**Adjusting the pressure to set the density of LaBr3 (P6_3/m)**

For LaBr3 (P6_3/m), we search for the pressure that brings the density to 4.940 g/cm³ within 0.020 g/cm³. Each run is an r2SCAN calculation in VASP. We can run the calculation at 0, 1, 2 and 3 GPa, and at no other setting.

The first run, at 2 GPa, gives 5.251 g/cm³. The result so far is too high, and pressure raises the density. On that basis the search continues with 0 GPa, which returns 4.949 g/cm³. That is close enough to the target of 4.940 g/cm³, and the search stops after two runs.